# Which of the bismuth-doped crystals comes closest to the target change in volume per atom

Which of 10 bismuth-doped crystals has a change in volume per atom of 0.97 %, within 0.20 %? To answer this, we calculated the change in volume per atom of the candidates one at a time, with PBE in GPAW.

Previous calculations provide the distance to the site's neighbours for all candidates, which are summarised in the table that follows.

| candidate | crystal structure | defect | mean distance to neighbours (Å) |
|---|---|---|---|
| Si2GeN4 | Cc | Bi-doped, cell of 28 atoms | 2.168 |
| CaF2 | Pnma | Bi-doped, cell of 24 atoms | 2.569 |
| TiPtGe | half-Heusler | Bi-doped, cell of 24 atoms | 2.716 |
| Si3Ge4Pb | Amm2 | Bi-doped, cell of 32 atoms | 2.720 |
| SiGe5N8 | I-4 | Bi-doped, cell of 28 atoms | 2.167 |
| PbSe | rock salt | Bi-doped, cell of 32 atoms | 3.033 |
| Ga3AlAs4 | Amm2 | Bi-doped, cell of 32 atoms | 2.680 |
| Si7Ge5C2 | R3m | Bi-doped, cell of 42 atoms | 2.615 |
| SiGe3O8 | Cmmm | Bi-doped, cell of 24 atoms | 2.142 |
| SnPbSeS | Pmm2 | Bi-doped, cell of 32 atoms | 3.141 |

Among bismuth-doped crystals, a larger distance to the site's neighbours has generally gone together with a smaller change in volume per atom in earlier results, so the search was steered accordingly.

The first candidate was Bi-doped Si2GeN4, whose change in volume per atom came out as 4.84 %.

Since the value lay above the target, the next candidate was Bi-doped TiPtGe, which has a larger distance to the site's neighbours of 2.716 Å, and its calculation returned 2.75 %.

This is too high, so we turned next to a crystal with a larger distance to the site's neighbours, namely Bi-doped PbSe, whose distance to the site's neighbours is 3.033 Å. It gave -0.26 %.

This is too low, so we turned next to a crystal with a smaller distance to the site's neighbours, namely Bi-doped Si3Ge4Pb, whose distance to the site's neighbours is 2.720 Å. It gave 1.05 %.

The search therefore stopped with this crystal as the one being looked for.